At which share of Ge replaced by C does the lattice parameter a of Si4Ge3Sn (P3m1) come to 3.57 Å within 0.03 Å? This was determined from a series of PET-MAD-S 1.6 calculations performed with UPET 0.3.1. Runs are available at 0, 33.3, 66.7 and 100 % and at no other settings.

The first run, at 100 %, gives 3.35 Å. Since the first run was made at an extreme setting and the value obtained was too low, the remaining settings all lie on one side. Of these, 66.7 % is the next, and it gives 3.57 Å. With the target of 3.57 Å now matched within the tolerance, the search ends after two runs.